## Selecting among crystals of two elements by density

This search covers 10 crystals of two elements. The target density is 3.37 g/cm³, with a tolerance of 0.50 g/cm³. One candidate at a time is calculated with PBEsol, using VASP. The table below lists the mean atomic mass of each candidate. These values are already known.

| candidate | mean atomic mass (u) |
|---|---|
| LaPt2 (cubic Laves) | 176.4 |
| Fe2Pb (P6_3/mmc) | 106.3 |
| Si7C (Pmm2) | 26.1 |
| W4Mo (C2/m) | 166.3 |
| Ta2Mo (Fmmm) | 152.6 |
| NbGe3 (I4/mmm) | 77.7 |
| RhRu (R-3m) | 102.0 |
| RbIn (Fd-3m) | 100.1 |
| InAs (zinc blende) | 94.9 |
| VS2 (Pnnm) | 38.4 |

We use a rule from earlier results for crystals of two elements. In these crystals, the density mostly rises with the mean atomic mass. So a higher mean atomic mass points to a higher density. W4Mo is the first candidate. It gives a density of 17.64 g/cm³. The value is too high. We therefore choose a crystal with a lower mean atomic mass. That crystal is Si7C, with 26.1 u. It gives 2.52 g/cm³. The last two results define a straight line. That line reaches the target at a mean atomic mass of about 34.0 u. Of the candidates left, VS2 is nearest (38.4 u). It yields 4.10 g/cm³. The search ends here without a match. The results so far, together with the rule that guided the search, place the wanted mean atomic mass between 26.1 u and 38.4 u. None of the untried candidates has a mean atomic mass in that range. The closest result was that of VS2, at 4.10 g/cm³.